We look for the biaxial strain in the (001) plane at which GaInN2 (P-4m2) has a volume per atom of 13.083 Å³, within 0.020 Å³. All runs use PBEsol in VASP. The available settings are limited to -3, -2, -1 and 0 %.

The first run, at 0 %, gives 13.312 Å³.

So far the result is too high, and stretching a crystal usually gives it more volume. The search therefore moves to -2 %, giving 13.073 Å³.

The target, 13.083 Å³, is met within tolerance. Search complete.